# Control of volume per atom in HfN (rock salt) by biaxial strain in the (110) plane

At which biaxial strain in the (110) plane does the volume per atom of HfN (rock salt) reach 11.22 Å³, within 0.04 Å³? This is answered by calculations with PBEsol in VASP 6.6.1. The setting can take only the values -1.2, 0, +1.2 and +2.4 %, and each run uses one of these.

A first calculation at 0 % gives 11.32 Å³. The current value is too high, and stretching a crystal usually gives it more volume. Accordingly, -1.2 % is chosen next. It gives 11.14 Å³. Thus no setting qualifies. The target of 11.22 Å³ is bracketed by -1.2 % and 0 %, adjacent in the list of settings, and both fall outside the tolerance. Closest: -1.2 %, with 11.14 Å³. Linear interpolation between the two results: about -0.7 %.